### Tuning the density of LiAg3Ir2O6 (C2/m) through the strain along [010] under uniaxial stress

For LiAg3Ir2O6 (C2/m), the density is to be brought to 8.696 g/cm³, within 0.006 g/cm³, by varying the strain along [010] under uniaxial stress. Calculations with MACE-MPA-0 in MACE supply the values. Only the settings -3, -2, -1 and 0 % can be computed.

Starting at 0 %, the calculation returns 8.568 g/cm³. So far the result is too low. It is known that stretching a crystal usually lowers its density. The search therefore moves to −2 %, which gives 8.650 g/cm³.

A linear estimate from the last two results puts the target near −3.1 %. The closest setting available, −3 %, gives 8.693 g/cm³. This meets the tolerance. The search is complete.